Strain along [0001] under uniaxial stress and the volume per atom of La2SeO2 (P-3m1)

At which strain along [0001] under uniaxial stress does the volume per atom of La2SeO2 (P-3m1) come to 20.69 Å³, within 0.01 Å³? I used PET-MAD-S 1.6 calculations in UPET 0.3.1 to find out. My runs can be set up at 0, +0.75, +1.5 and +2.25 % and nowhere else.

My first run was at +2.25 %, and the result is 20.83 Å³.

So far the value is too high. Since stretching a crystal usually gives it more volume, I moved to +0.75 %, which gives 20.69 Å³. The result meets the target of 20.69 Å³ within the tolerance, so the search ends after two runs.